Goal: find the biaxial strain in the (001) plane that gives TiZnPd2 (P4/mmm) a mean nearest-neighbour distance of 2.7130 Å, to within 0.0020 Å. Method: PET-OMAD-S in UPET. Runs are possible only at 0, +1, +2 and +3 %.

The search begins at +1 %, where the value is 2.6852 Å.

The value so far is too low. Since stretching a crystal usually moves its atoms apart, the next setting is +2 %. It gives 2.6987 Å.

From the last two runs, a linear estimate gives about +3.1 %. The closest setting we can use is +3 %. This gives 2.7135 Å.

This meets the target of 2.7130 Å. The search took three runs.